Goal: the biaxial strain in the (001) plane at which the volume per atom of Si8Ge7C (F-43m) reaches 19.557 Å³, within 0.030 Å³. Calculations use PBEsol in GPAW 26.7.0. The choice is limited to -1, 0, +1 and +2 %. Runs at other settings are not possible.

First setting +2 %. The value comes out as 20.244 Å³. The result is too high. From physics, stretching a crystal usually gives it more volume. That points to 0 % as the next setting. 0 % gives 19.798 Å³.

The last two points on a straight line give about −1.1 % for the target. The run goes to −1 %, the nearest option, and gives 19.569 Å³. The value is within the tolerance. The target was 19.557 Å³. Runs made: three runs.